### Searching among films that contain oxygen for a prescribed electron affinity

Calculations with PBEsol in GPAW are performed on one candidate at a time to find which of 9 films that contain oxygen has an electron affinity of 2.6 eV, within 0.1 eV. For each candidate, the band gap obtained in earlier calculations is given in the table below.

| candidate | crystal structure | film | band gap (eV) |
|---|---|---|---|
| MgO(10-10) | wurtzite | 5.7 Å | 2.986 |
| ZnSnO3(0001) | R-3 | 14.0 Å | 1.879 |
| HfWO4(100) | P2_1 | 9.8 Å | 0.311 |
| Zn2SO(010) | Cm | 5.2 Å | 2.175 |
| BaZnSO(100) | Cmcm | 9.8 Å | 2.010 |
| BaMgC2O6(11-20) | R-3m | 5.0 Å | 4.050 |
| TaAlO4(100) | C2/m | 5.8 Å | 4.381 |
| MgAs2O6(100) | P4_2/mnm | 8.9 Å | 1.754 |
| ScTaO4(110) | I4_1md | 4.8 Å | 4.299 |

Earlier results indicate that, within films that contain oxygen, the electron affinity mostly falls as the band gap rises: those with a larger band gap have a smaller electron affinity. The search was directed on this basis.

1. Calculation of Zn2SO(010) as the first candidate yields 4.0 eV.
2. The value is too high, and BaMgC2O6(11-20), having a larger band gap of 4.050 eV, is therefore examined. It gives 2.4 eV.
3. The value is too low, and MgO(10-10), having a smaller band gap of 2.986 eV, is therefore examined. It gives 2.6 eV.

This crystal meets the target within the tolerance and is thus the one being looked for.